The task is to find, among 8 crystals of space group C2/m that contain sulfur, one with a lattice parameter c of 7.3868 Å (within 0.0400 Å). Candidates are calculated one by one using PBEsol in ABINIT. The candidates and their known mean atomic mass are as follows.

```json
[
  {"candidate": "Sr6Si2SO", "mean atomic mass (u)": 63},
  {"candidate": "Ta2SO4", "mean atomic mass (u)": 65},
  {"candidate": "BaSn2PbS4", "mean atomic mass (u)": 89},
  {"candidate": "Cs2KLa3S6", "mean atomic mass (u)": 76},
  {"candidate": "CsK2La3S6", "mean atomic mass (u)": 68},
  {"candidate": "Zr2TiSnS8", "mean atomic mass (u)": 50},
  {"candidate": "ZrTiSn2S8", "mean atomic mass (u)": 53},
  {"candidate": "Na3Lu2YS6", "mean atomic mass (u)": 58}
]
```

Earlier results for crystals of space group C2/m that contain sulfur show that those with a higher mean atomic mass mostly have a larger lattice parameter c. We use this to choose the next candidate. First up is ZrTiSn2S8, with a lattice parameter c of 7.0707 Å. The last result sits below the target. Next comes Na3Lu2YS6, with its higher mean atomic mass of 58 u, and it gives 6.9577 Å. Against the rule of thumb, Na3Lu2YS6 ends up further from the target. The mean atomic mass is not the only thing that matters here. Since the result is too low, we turn to Ta2SO4, which has a higher mean atomic mass (65 u). It gives 5.9538 Å. The rule of thumb fails for Ta2SO4, whose result moved away from the target. The mean atomic mass is clearly not the whole story. Since the result is too low, we turn to BaSn2PbS4, which has a higher mean atomic mass (89 u). It gives 7.4005 Å. Found it after four runs. The search ends.